**The biaxial strain in the (110) plane at which InBi (zinc blende) attains a given volume per atom**

The task is to find the biaxial strain in the (110) plane that brings the volume per atom of InBi (zinc blende) to 38.80 Å³, within 0.06 Å³, with PBEsol calculations in VASP 6.6.1. No settings other than 0, +1, +2 and +3 % were accessible to the calculations.

The initial run at 0 % yields 37.98 Å³. Since stretching a crystal usually gives it more volume and the present value is too low, +2 % is the natural next setting. It yields 38.78 Å³. This falls within the tolerance, which concludes the search.